This section describes a search: at which pressure does the density of Ni3Cu3Sn2 (Pmm2) come to 9.51 g/cm³, within 0.02 g/cm³? The calculations were done with PBE, using VASP. For this question the available settings are 0, 2, 4 and 6 GPa. Intermediate values cannot be run.

A first run at 4 GPa yields 9.41 g/cm³.

The result so far is too low, and pressure raises the density. On that basis the search continues with 6 GPa, which returns 9.52 g/cm³. With 9.52 g/cm³ at 6 GPa, the target is met after two runs.